Sn (I4_1/amd): basal-plane Drude plasma energy as a function of pressure

Which pressure gives Sn (I4_1/amd) a basal-plane Drude plasma energy of 9.69 eV? The tolerance is 0.03 eV. Runs with PBE in VASP settle this. Each run must use one of the settings 0, 2, 4, 6 and 8 GPa.

The first run, at 0 GPa, gives 9.24 eV. The opening run used the extreme setting at one end. Its value lay below the target. The remaining candidates all lie on one side of it. Of these, 4 GPa comes next. It yields 9.54 eV. A linear estimate from the last two runs puts the target near 6.0 GPa. The run is made at 6 GPa, the closest setting. The result is 9.68 eV. This value counts as a match for the target of 9.69 eV. The search ends here.